Screening of point defects in crystals that contain rubidium for substitution energy

The search seeks, among 14 point defects in crystals that contain rubidium, one with a substitution energy of 5.0 eV to within 0.1 eV, calculating each candidate in turn with r2SCAN in VASP.

Earlier calculations give the following distances to the site's neighbours for the candidates.

\begin{tabular}{lrrr}
\hline
candidate & crystal structure & defect & mean distance to neighbours (Å) \\
\hline
CsRbSb2O6 & Fm-3m & Sr-doped, cell of 40 atoms & 2.788 \\
RbKIBr & P4/mmm & Se-doped, cell of 32 atoms & 3.434 \\
RbLaS2 & R-3m & Y-doped, cell of 28 atoms & 2.803 \\
RbScCdN2 & P-4m2 & K-doped, cell of 30 atoms & 3.119 \\
RbMgBO3 & P6\_3/mmc & Zn-doped, cell of 36 atoms & 1.843 \\
CsRbH2 & P4/mmm & Ba-doped, cell of 32 atoms & 2.913 \\
Rb2NaYF6 & Fm-3m & Zr-doped, cell of 40 atoms & 2.121 \\
Rb2Te & antifluorite & Se-doped, cell of 24 atoms & 3.573 \\
RbBi2 & cubic Laves & Cs-doped, cell of 24 atoms & 4.069 \\
RbSn2AsBr2 & P-6m2 & Cl-doped, cell of 24 atoms & 3.273 \\
Rb2MnF4 & I4/mmm & Ni-doped, cell of 28 atoms & 2.033 \\
Rb5CuSe3 & P-62m & Te-doped, cell of 27 atoms & 2.663 \\
Rb2TeBr6 & Fm-3m & Cs-doped, cell of 36 atoms & 3.885 \\
CsRbSnI6 & F-43m & Fe-doped, cell of 36 atoms & 2.768 \\
\hline
\end{tabular}

Candidates are selected according to a trend among point defects in crystals that contain rubidium: earlier results show that a larger distance to the site's neighbours mostly goes with a lower substitution energy.

1. Starting with Y-doped RbLaS2, the result is 0.2 eV.
2. Too low, so the search turns to a smaller distance to the site's neighbours, choosing Zn-doped RbMgBO3 (1.843 Å), which gives 5.0 eV.

This crystal is therefore the one sought, and the search ends.